## Which shear strain between [110] and [001] gives Mg2FeH6 (Fm-3m) the wanted minimum optical phonon frequency

I search for the shear strain between [110] and [001] at which the minimum optical phonon frequency of Mg2FeH6 (Fm-3m) comes to 167.5 cm⁻¹, accepting a deviation of 2.0 cm⁻¹. Each run is a MACE-MPA-0 calculation in MACE. The settings available to me are 0, +2.25, +4.5 and +6.75 %, and nothing in between.

At 0 % I obtain 191.9 cm⁻¹.

Starting from the extreme setting gave a value that is too high, so I move inward to +4.5 %. The result is 168.9 cm⁻¹.

The result lies within the tolerance, and I end the search.